For Pt2SiGe (P2_1/m), the volume per atom depends on biaxial strain in the (001) plane. The aim is a value of 15.48 Å³, within 0.01 Å³. The calculations are done with PBEsol in VASP 6.6.1. The settings at which a calculation may be performed are restricted to -0.5, 0, +0.5 and +1 %.

A first calculation at 0 % gives 15.56 Å³.

So far the result was too high. It is known that stretching a crystal usually gives it more volume. That pointed to -0.5 % as the next setting. The run gave 15.48 Å³. This result is within the tolerance. In total the search used two runs.